Target: an electron affinity of 2.521 eV for AlBN2 (P3m1), within 0.040 eV. The setting varied is thickness of a film with (11-20) faces, and each run is carried out with PW91 in SIESTA. The geometries used here were obtained from an earlier relaxation with PBE. The permitted settings are fixed at 4.3, 5.7, 7.2 and 8.6 Å, and no other values can be requested.

At 4.3 Å, the initial run yields 3.141 eV.
The first run used a setting at the end of the available range, and its result was too high. Only settings on one side therefore remain, and the next to try is 7.2 Å, which gives 2.508 eV.
The result is close enough to 2.521 eV, and the search stops here after two runs.